Target for AlGaPN (P3m1): a minimum direct gap of 0.34 eV, within 0.04 eV. I change the thickness of a film with (11-20) faces and calculate each setting with LDA in GPAW 26.7.0. Before these runs, the structures were relaxed with PBE. Runs are possible at 5.3, 7.1, 8.9 and 10.6 Å and at no other setting.

Run 1 at 5.3 Å: 1.08 eV. My starting point was already at the end of the range, and the result there was too high. That leaves only one direction to go, so the next run was 7.1 Å, which gave 0.96 eV. Right direction, not far enough. Next is 10.6 Å, further on, which gives 0.34 eV. This is within tolerance, so the search ends after three runs.

The table below collects the runs from this entry in the order I ran them.

```json
[
  {"thickness (Å)": 5.3, "minimum direct gap (eV)": 1.08},
  {"thickness (Å)": 7.1, "minimum direct gap (eV)": 0.96},
  {"thickness (Å)": 10.6, "minimum direct gap (eV)": 0.34}
]
```